Search over strain along [001] under uniaxial stress for a chosen volume per atom of BaSnO3 (cubic perovskite)

For BaSnO3 (cubic perovskite), the strain along [001] under uniaxial stress is sought at which the volume per atom comes to 14.94 Å³ (within 0.01 Å³). Calculations with PBE in CP2K were used for this. Runs can only be performed at the following settings: -1.5, -1, -0.5 and 0 %.

At 0 %, a value of 15.06 Å³ is obtained. The value so far is too high. Since stretching a crystal usually gives it more volume, the next run uses -0.5 %, which gives 15.02 Å³. From a straight line through the two most recent results, the target should be met near -1.50 %. The run was made at -1.5 %, the nearest possible setting, giving 14.94 Å³. The target of 14.94 Å³ is thus met within tolerance, and the search stops here.